Matching a target band gap within crystals of space group R3 that contain oxygen

Which of these 10 crystals of space group R3 that contain oxygen has a band gap of 3.5 eV, within 0.2 eV? I answered this with r2SCAN+rVV10 calculations in VASP 6.6.1, one candidate after another. The geometries come from an earlier relaxation with PBEsol.

Each candidate is listed with its mean atomic mass, known beforehand.

\begin{tabular}{lr}
\hline
candidate & mean atomic mass (u) \\
\hline
CdCuSn2O6 & 50.9 \\
Al2GaInO6 & 33.5 \\
MgZnGe2O6 & 33.1 \\
Al4GaIn3O12 & 35.7 \\
NaLiNb2O6 & 31.2 \\
MgCdGeSnO6 & 42.4 \\
NaLiTaNbO6 & 40.0 \\
BaFe2SnO6 & 46.4 \\
HfCdCuSnO6 & 56.9 \\
Nb3MoO6 & 47.1 \\
\hline
\end{tabular}

Earlier results for crystals of space group R3 that contain oxygen show that those with a higher mean atomic mass mostly have a smaller band gap. I use this to guide the choice.

1. Starting with Nb3MoO6, I obtain a band gap of 0.0 eV.
2. Too low, so I move to a lower mean atomic mass and pick NaLiNb2O6 (31.2 u). The result is 4.5 eV.
3. Drawing a straight line through the two most recent results, the target corresponds to a mean atomic mass of roughly 34.7 u. Of the candidates left, Al4GaIn3O12 (35.7 u) is nearest, and its result is 3.4 eV.

This crystal meets the target within the tolerance, and I stopped after three runs.